## Screening crystals of space group P-3m1 by maximum zone-centre phonon frequency without LO shift

We searched 16 crystals of space group P-3m1 for a maximum zone-centre phonon frequency without LO shift of 474 cm⁻¹ within 20 cm⁻¹, running PBEsol in VASP 6.6.1 on one candidate at a time. Values of bulk modulus for all candidates were already available from earlier calculations:

```
candidate  bulk modulus (GPa)
YAl2Si2                 83.33
SrCd2Bi2                37.50
CdPb2S3                 67.43
Sc2AlN3                225.11
K2AgBr3                 23.90
Si2Ge                   85.41
Ba2SnS3                 50.93
Ru3Si2                 235.62
AgPdSn2                 92.85
TiAl2Ru3               226.28
CdPb2Se3                59.41
CaMg2Sb2                42.70
SrCa2P2                 43.61
CdPb2Te3                48.39
YIn5N6                 175.35
BaSi2                   57.07
```

Among crystals of space group P-3m1, earlier results had shown that the maximum zone-centre phonon frequency without LO shift was mostly higher where the bulk modulus was higher. We used this to pick candidates. The first candidate was BaSi2, with a maximum zone-centre phonon frequency without LO shift of 414 cm⁻¹. This was too low, so the next candidate had a higher bulk modulus: Si2Ge, at 85.41 GPa. It gave 488 cm⁻¹. This was the crystal being looked for, and the search ended there.